Aim: among 16 crystals of space group Imm2, find one with a density of 3.37 g/cm³, within 0.40 g/cm³. Candidates are calculated one by one with PET-OMat-S in UPET.

The table gives the known mean atomic mass of each candidate.

```
candidate	mean atomic mass (u)
MoSi2C3	31.36
Al2InAsP2	50.94
TaVP2	73.46
Ge5SnPb4	131.07
ZrHfTi3N5	48.34
AlIn2SbP2	73.39
Si5C	25.41
AlWMo	102.26
Ca2MgCuPd	54.89
ZrVN2	42.55
TiVW2N2	82.42
CoCuPt	105.85
SrHfAl2O6	41.61
Si5GeC4	26.11
MgZnCd2Se4	78.80
W7MoN8	93.43
```

Earlier results for crystals of space group Imm2 show that a higher mean atomic mass mostly goes with a higher density. This guides the choice of the next candidate. First candidate: TiVW2N2, with a density of 11.49 g/cm³. The result is too high. The next candidate is Si5C, with a lower mean atomic mass of 25.41 u. It gives 2.56 g/cm³. From a linear estimate the target lies at a mean atomic mass of about 30.58 u. MoSi2C3, with 31.36 u, comes nearest of those left and gives 4.60 g/cm³. Since the value is above the target, Si5GeC4 follows, with its lower mean atomic mass of 26.11 u. It gives 3.59 g/cm³. This crystal meets the target within tolerance, found after four runs. End of search.